For BN (zinc blende), the strain along [110] under uniaxial stress is sought at which the uniaxial stress equals -12.93 GPa to within 2.00 GPa. The runs are done with LDA in CP2K. The available settings are limited to -2.4, -1.2, +1.2 and +2.4 %.

Starting at -2.4 % gives a value of -24.17 GPa. So far the value was too low. The next setting, -1.2 %, lies on the side indicated by the fact that more stretching needs more tensile stress. Its result was -11.65 GPa. This meets the target of -12.93 GPa within the tolerance, and the search stops after two runs.